### Finding the biaxial strain in the (110) plane at which MgTe (zinc blende) reaches the wanted volume per atom

We look for the biaxial strain in the (110) plane at which MgTe (zinc blende) has a volume per atom of 33.57 Å³, within 0.03 Å³. All runs use PET-MAD-S 1.6 in UPET. The available settings are limited to -0.5, 0, +0.5 and +1 %.

We start at 0 % and obtain 33.72 Å³. So far the result is too high, and stretching a crystal usually gives it more volume. The search therefore moves to -0.5 %, giving 33.55 Å³. That lies within tolerance of the target of 33.57 Å³. The search ends after two runs.